At what share of Hf replaced by Zr does the mean nearest-neighbour distance of HfSnSe4 (single layer) come to 2.7150 Å, within 0.0004 Å? To find out, we ran PBE calculations in Quantum ESPRESSO at several settings. The settings open to us are 0, 33.3, 66.7 and 100 %, and no runs are possible in between.

Starting from 66.7 %, the result is 2.7086 Å.

Since the value is too low and one point alone gives no direction, we try 100 % next, which yields 2.7151 Å.

This meets the tolerance, and the search is finished.